### Screening crystals that contain arsenic for a target cohesive energy

Goal: find one of 9 crystals that contain arsenic with a cohesive energy of 5.09 eV/atom, within 0.07 eV/atom. Candidates are calculated one by one with AFQMC in the unnamed code. The structures used here come from an earlier relaxation with HSE06.

The mean atomic mass is already known for each candidate:

```
candidate,structure,mean atomic mass (u)
B2AsP,Cm,32
GaCdAsS,R3m,72
ZnAlAsSe,R3m,62
B4AsP3,Cm,26
AlCdAsS,R3m,62
BAs,wurtzite,43
AsNO,I2_12_12_1,35
ZnInAsTe,R3m,96
AlB2SbAs2,P3m1,53
```

The choice follows a trend seen in earlier results for crystals that contain arsenic. When the mean atomic mass is higher, the cohesive energy is mostly lower.

The first candidate is ZnInAsTe. Its cohesive energy comes out as 2.77 eV/atom. This falls short. The next candidate, B2AsP, has a lower mean atomic mass of 32 u. Its result is 4.92 eV/atom. A straight line through the last two results puts the target at a mean atomic mass of about 27 u. Among those left, B4AsP3 comes nearest (26 u). It gives 5.07 eV/atom. This is the crystal the search looked for.